The task is to determine the biaxial strain in its plane at which the ionisation energy of AlCl3 (single layer) reaches 8.286 eV, within 0.010 eV. This is addressed by calculations with r2SCAN in GPAW 26.7.0. Calculations are available only at the following settings: -1, 0, +1 and +2 %.

A first calculation at -1 % yields 8.259 eV. The first run, at the extreme setting, fell short of the target. The search is thus confined to one side, and the next run, at +1 %, gives 8.353 eV. From a straight line through the previous two points, the target should be reached at roughly -0.4 %. The next run, at 0 %, gives 8.307 eV. Although the results for -1 % and 0 % enclose the target of 8.286 eV, neither lies within the tolerance, and no setting between them is available. The closest result is 8.307 eV, obtained with 0 %. A linear estimate puts the required setting at about -0.4 %.

For reference, the complete set of runs is tabulated below in the sequence in which they were carried out.

| strain (%) | ionisation energy (eV) |
|---|---|
| -1 | 8.259 |
| 1 | 8.353 |
| 0 | 8.307 |